# Target effective hole mass within crystals that contain germanium

Using PBEsol in VASP, candidates from 16 crystals that contain germanium are calculated one after another until one has an effective hole mass of 1.589 mₑ, within 0.100 mₑ. Structures were relaxed beforehand with PBE.

The band gap of each candidate, known from earlier calculations:

| candidate | structure | band gap (eV) |
|---|---|---|
| Zn4SiGe2SnN8 | P1 | 1.5 |
| Li4SiGeS6 | Cm | 2.2 |
| Mg2SiGeO6 | R3 | 4.3 |
| Zr2HfGeO8 | Imm2 | 2.0 |
| HfSi2GeN4O2 | P1 | 3.6 |
| Mg2TiGeO6 | R3 | 3.1 |
| SiGe3O8 | C2 | 3.6 |
| Ge4Te3Se | R3m | 0.4 |
| HfSiGe2N4O2 | P1 | 2.7 |
| GeC2O6 | C2 | 4.0 |
| Zr3Ge3N8 | R3 | 1.1 |
| Si3Ge3N8 | R-3m | 2.5 |
| Cs2Ge2Br3Cl3 | P-4m2 | 0.8 |
| Si13Ge3 | Pm | 0.5 |
| Si4GeC5 | P3m1 | 1.5 |
| HfSi3Ge2N8 | Cm | 1.4 |

The choice is guided by earlier results for crystals that contain germanium: where the band gap is larger, the effective hole mass is mostly larger as well.

The search starts with HfSi3Ge2N8, which gives 0.633 mₑ. Below the target. A larger band gap is tried with Si3Ge3N8 (2.5 eV), which gives 0.833 mₑ. Too low. Next comes Mg2TiGeO6, with a larger band gap of 3.1 eV, giving 1.596 mₑ. This is the crystal the search was for, and no further candidate is checked.